Problem: find the biaxial strain in the (0001) plane for which the calculated strain normal to the plane of B2PN (P3m1) lies within 0.04 % of 0.21 %. Method: PET-OMat-S, in UPET. Only the following settings are available for runs: -1.5, -0.75, +0.75 and +1.5 %.

Starting at +0.75 %, we find -0.18 %. Our current result is too low. We know that a crystal that is stretched in a plane usually gets thinner across it, and this tells us to move to -0.75 %. There the value is 0.20 %. The value falls within the tolerance, so no further runs are needed. In all, the search took two runs.